Tuning the lattice parameter a of CoSi2 (fluorite) by pressure

For CoSi2 (fluorite), the lattice parameter a depends on the pressure. This search finds the pressure that gives a lattice parameter a of 5.27 Å, within 0.01 Å. The calculations are done with r2SCAN in the unnamed code. Only the settings 0, 5, 10, 15 and 20 GPa are available for runs.

A first calculation is made at 15 GPa. It returns 5.20 Å. The value so far is too low. Since pressure usually shortens the lattice parameters, the next setting is taken from the side this points to. That setting is 10 GPa. It gives 5.23 Å. The last two results define a straight line. This line meets the target at about 3.3 GPa. The next run uses the nearest setting, 5 GPa, and gives 5.27 Å. This meets the tolerance. The workflow ends the search.